## Finding the biaxial strain in the (001) plane that gives Li2AlGaO4 (C222_1) a chosen strain normal to the plane

For Li2AlGaO4 (C222_1), which biaxial strain in the (001) plane gives a strain normal to the plane of 0.755 %, within 0.200 %? We answer this with calculations in VASP 6.6.1, using PBE. The choice of settings is limited to -2, -1, +1 and +2 %, and no further values can be calculated.

The search starts at -2 %. The result there is 1.751 %.

The current value is too high. It is known that a crystal that is stretched in a plane usually gets thinner across it, so the appropriate next step is -1 %, for which the value is 0.841 %. The value lies inside the tolerance, so the search finishes with two runs.